Finding the pressure at which LaRu3Si2 (P6/mmm) reaches a target lattice parameter a

For LaRu3Si2 (P6/mmm), which pressure brings the lattice parameter a to 5.648 Å? We accept a result within 0.007 Å. Calculations are done with PBE, using VASP 6.6.1. Runs are possible only at 0, 4, 8 and 12 GPa.

The search begins at 0 GPa, where the value is 5.701 Å. The current result is too high. We know that pressure usually shortens the lattice parameters. So we move to 8 GPa. The result there is 5.609 Å. The linear estimate from the last two runs is about 4.6 GPa. We take 4 GPa, the closest available setting. The result is 5.652 Å. This is within the tolerance. The search ends after three runs.